At which strain along [110] under uniaxial stress does MgSiP2 (I-42d) have a uniaxial stress of 0.69 GPa, within 0.10 GPa? To be answered by PBEsol calculations in the unnamed code. Runs are available only at -2, -1, +1 and +2 %.

Start at +2 %. Result: 1.31 GPa. +1 % was chosen next because more stretching needs more tensile stress and the value so far is too high. It gives 0.68 GPa. This is within the tolerance around the target of 0.69 GPa, so the search ends here after two runs. By interpolation, 0.69 GPa falls at roughly +1.02 %.